Among 12 crystals of space group R-3m, we seek one with an elastic constant C11 of 148.24 GPa within 10.00 GPa. The calculations use PET-OMAD-S as implemented in UPET, one candidate at a time.

Known values of the mean nearest-neighbour distance, from earlier calculations, are listed for each candidate in the table.

```
candidate,mean nearest-neighbour distance (Å)
Cu5Pt3,2.61
SiSn3S8,2.43
TiMoN2,2.10
Ti2N,2.06
HfTiB2,2.29
SiGe3S8,2.35
SiPb3S8,2.47
InWO2,2.30
Zr5Al2C3,2.42
Y2ScInN4,2.34
Si2Ge3SnN8,1.87
TlBiS2,2.90
```

Earlier results for crystals of space group R-3m show that a larger mean nearest-neighbour distance mostly goes with a lower elastic constant C11. This trend guides the choice of candidates.

Our first candidate, SiGe3S8, yields 122.34 GPa. The value lies below the target, so we move to a smaller mean nearest-neighbour distance. InWO2 has 2.30 Å and gives 151.53 GPa. This crystal is therefore the one sought, and the search ends.